**Screening films that contain nitrogen by density of states near the Fermi level**

This section searches 11 films that contain nitrogen for a density of states near the Fermi level of 0.34 states/eV per atom within 0.03 states/eV per atom. Each candidate is calculated in turn with PBEsol in VASP.

For each candidate, the mean nearest-neighbour distance is already known from earlier calculations:

```
candidate,crystal structure,film,mean nearest-neighbour distance (Å)
Ti2VMoN2(100),Imm2,8.0 Å,1.9700
ZrHfN2(001),I4_1/amd,6.8 Å,2.1945
Ti2N(001),rutile,6.0 Å,1.9663
TaNbN(11-20),P3m1,4.7 Å,2.0573
ZrMoN2(11-20),P-6m2,8.9 Å,2.1002
Zr2HfCN2(10-10),P-3m1,8.4 Å,2.1372
HfTiN(100),Cmmm,13.9 Å,2.1075
ZrTaN(100),–,"8 Å, Zr at the surface",2.1153
Hf3C2N(001),I4/mmm,13.7 Å,2.2173
AlIn2Sb2N(100),I-4m2,4.1 Å,2.3635
TiN(001),rock salt,18.9 Å,2.0661
```

Earlier results for films that contain nitrogen show that those with a larger mean nearest-neighbour distance mostly have a lower density of states near the Fermi level. This guides the choice of candidates.

We calculate ZrMoN2(11-20) first and obtain 0.66 states/eV per atom. The value exceeds the target, so we move to Hf3C2N(001), whose mean nearest-neighbour distance of 2.2173 Å is larger. It gives 0.16 states/eV per atom. The last two results, joined by a straight line, point to a mean nearest-neighbour distance of about 2.1751 Å. Among the candidates left, ZrHfN2(001) with 2.1945 Å is nearest, and its result is 0.36 states/eV per atom. The value lies within the tolerance, so this is the crystal in question and no further candidates need checking.